We seek the thickness of a film with (001) faces that brings the mean nearest-neighbour distance of Ti (fcc) to 2.817 Å. The tolerance is 0.002 Å. Calculations use CHGNet 0.3.0 in the chgnet package. Calculations are available only at 6.2, 8.2, 10.3 and 12.3 Å.

We start at 6.2 Å. This gives 2.773 Å.

The search began at an end of the available settings. That result falls short of the target. The next candidate is 8.2 Å, on the only side left. It yields 2.807 Å.

The last step went the right way but not far enough. The next run, at 10.3 Å, gives 2.813 Å.

The direction is right. The step was not large enough, so we continue to 12.3 Å. It gives 2.818 Å.

This value is close enough to 2.817 Å. The search is complete after four runs.

The table below lists all runs in the order in which they were made.

```json
[
  {"thickness (Å)": 6.2, "mean nearest-neighbour distance (Å)": 2.773},
  {"thickness (Å)": 8.2, "mean nearest-neighbour distance (Å)": 2.807},
  {"thickness (Å)": 10.3, "mean nearest-neighbour distance (Å)": 2.813},
  {"thickness (Å)": 12.3, "mean nearest-neighbour distance (Å)": 2.818}
]
```